The shear strain between [001] and [100] at which SiGeO4 (Pmn2_1) reaches a target mean nearest-neighbour distance

The question here is which shear strain between [001] and [100] sets the mean nearest-neighbour distance of SiGeO4 (Pmn2_1) to 1.8091 Å, within 0.0008 Å, and we answer it with PBEsol calculations in the unnamed code. Only the settings 0, +1.5, +3 and +4.5 % are open to calculation.

The search begins at 0 %, where the result is 1.8135 Å.

A first result above the target at the outermost setting leaves only one direction open. The search therefore turns to +1.5 % and finds 1.8085 Å.

The value falls within the tolerance, and the search concludes here.

For exactly 1.8091 Å, interpolation between the runs suggests about +1.32 %.